**Searching crystals that contain tin for a wanted volume per atom**

The goal is a volume per atom of 23.2 Å³, within 0.4 Å³. The candidates are 17 crystals that contain tin. We calculate them one after the other with PBE+D3(BJ), using VASP 6.6.1.

Each candidate has a known mean atomic mass. You find it in the following table.

```
candidate    structure  mean atomic mass (u)
TaVSnS6           P312                  60.3
NaSnP           P6_3mc                  57.6
La3Sn       Cu3Au type                 133.9
HfNbSn2S8           Cm                  63.8
PtSnSe2S2           Pm                  89.3
SnTeSe              Pm                 108.4
MoSnTe4         P2_1/m                 120.8
MoSnS4          P2_1/m                  57.1
Sn3Se2S4          C2/m                  71.4
Pt2SnSe3S3          Cm                  93.6
HfSn3Se8         P-4m2                  97.2
HfSnTe3S            Pm                 118.7
AuSn3            Fm-3m                 138.3
Sn2SeS3             Cm                  68.8
WSn3S8            Imm2                  66.4
WSnTe3Se          P3m1                 127.4
SnS2          P4_2/nmc                  60.9
```

Earlier results for crystals that contain tin show a pattern. Those with a higher mean atomic mass mostly have a larger volume per atom. This guides our choice. Candidate 1 is HfSnTe3S. We get a volume per atom of 29.2 Å³. The result is too high. Next comes a crystal with a lower mean atomic mass. We take HfNbSn2S8 (63.8 u) and get 21.7 Å³. The linear estimate for the mean atomic mass is about 74.8 u. No crystal left matches it exactly. Sn3Se2S4 comes closest with 71.4 u and gives 23.7 Å³. A straight line through the last two results puts the target at a mean atomic mass of about 69.5 u. Of the crystals left, Sn2SeS3 comes nearest, with 68.8 u. It gives 23.3 Å³. The search ends here, after four runs. This is the crystal we looked for.